**Finding the biaxial strain in the (001) plane for a target in-plane stress in Zr4CN3 (Pm-3m)**

For Zr4CN3 (Pm-3m), the biaxial strain in the (001) plane is varied until the in-plane stress reaches −19.0 GPa, within 2.0 GPa. Each value comes from PBEsol in the unnamed plane-wave code. Runs are restricted to -2.4, -1.2, +1.2 and +2.4 %, and no other settings can be requested.

The first run, at +2.4 %, gives 13.3 GPa. The current result is too high, and more stretching needs more tensile stress. The search therefore moves to +1.2 % and obtains 7.2 GPa. The direction was right, the step too short. At −2.4 %, further on, the result is −17.8 GPa. This matches the target of −19.0 GPa within tolerance. The search stops after three runs.

The following table gives every run from this page in the order it was made.

```json
[
  {"strain (%)": 2.4, "in-plane stress (GPa)": 13.3},
  {"strain (%)": 1.2, "in-plane stress (GPa)": 7.2},
  {"strain (%)": -2.4, "in-plane stress (GPa)": -17.8}
]
```